### Selecting from bismuth-doped crystals by change in volume per atom

The target is a change in volume per atom of 0.885 % within 0.200 %. Candidates are 12 bismuth-doped crystals, calculated successively with SevenNet-l3i5 in SevenNet 0.13.0. Each candidate's distance to the site's neighbours, taken from earlier calculations, is listed in the table.

| candidate | crystal structure | defect | mean distance to neighbours (Å) |
|---|---|---|---|
| Si7Ge | R3 | Bi-doped, cell of 32 atoms | 2.77 |
| ZnCdTe2 | P3m1 | Bi-doped, cell of 36 atoms | 3.02 |
| TaMoCN | P3m1 | Bi-doped, cell of 32 atoms | 2.45 |
| MgGeP2 | I-42d | Bi-doped, cell of 40 atoms | 2.81 |
| Sr2TiO4 | I4/mmm | Bi-doped, cell of 35 atoms | 2.18 |
| TaWN2 | Pmm2 | Bi-doped, cell of 24 atoms | 2.49 |
| BeCdTeSe | P3m1 | Bi-doped, cell of 36 atoms | 2.53 |
| ScAuSn | half-Heusler | Bi-doped, cell of 24 atoms | 2.88 |
| PbTe | rock salt | Bi-doped, cell of 32 atoms | 3.22 |
| SiSn6O8 | F-43m | Bi-doped, cell of 30 atoms | 2.18 |
| BaSrZrTiO6 | F-43m | Bi-doped, cell of 40 atoms | 2.20 |
| LaAlO3 | R-3c | Bi-doped, cell of 40 atoms | 2.26 |

Earlier results show that bismuth-doped crystals with a larger distance to the site's neighbours mostly have a smaller change in volume per atom. The selection follows this trend. We start with Bi-doped PbTe, whose change in volume per atom comes out as -0.104 %. This is too low, so a crystal with a smaller distance to the site's neighbours follows: Bi-doped ZnCdTe2 (3.02 Å), giving 0.895 %. This crystal fulfils the requirement, and the search is complete after two runs.